The aim is to find, among 12 crystals of space group P-6m2, one with an elastic constant C33 of 759.56 GPa, to within 30.00 GPa. The elastic constant C33 is calculated with MACE-MPA-0 in MACE 0.3.16, one candidate at a time. Earlier calculations supply the volume per atom for the candidates, tabulated here.

| candidate | volume per atom (Å³) |
|---|---|
| Rh6WMo | 14.3 |
| NdFeAuSi3 | 16.5 |
| Co7Si4 | 11.4 |
| Co2Ru4WMo | 13.7 |
| BaLiBi | 34.6 |
| HfW4C5 | 10.7 |
| Zr3Mn3Sn2 | 19.5 |
| Mn6PdIr | 12.5 |
| Ge3Sn | 26.2 |
| Li6CS | 12.1 |
| Zn3Pt | 14.9 |
| WMo7N8 | 9.9 |

Earlier results suggest that, within crystals of space group P-6m2, the elastic constant C33 is mostly lower where the volume per atom is larger. This informs the next choice. First comes Zr3Mn3Sn2. Its elastic constant C33 is 103.51 GPa. The last result is too low, so a crystal with a smaller volume per atom comes next: WMo7N8, at 9.9 Å³. It gives 864.53 GPa. Drawing a straight line through the last two points gives a volume per atom of roughly 11.2 Å³. Nearest among the rest is Co7Si4 (11.4 Å³), yielding 309.96 GPa. By a linear estimate, the target corresponds to a volume per atom of about 10.2 Å³. Of the remaining candidates, HfW4C5 is closest at 10.7 Å³. Its result is 757.94 GPa. The search ends with this crystal, which meets the target after four runs.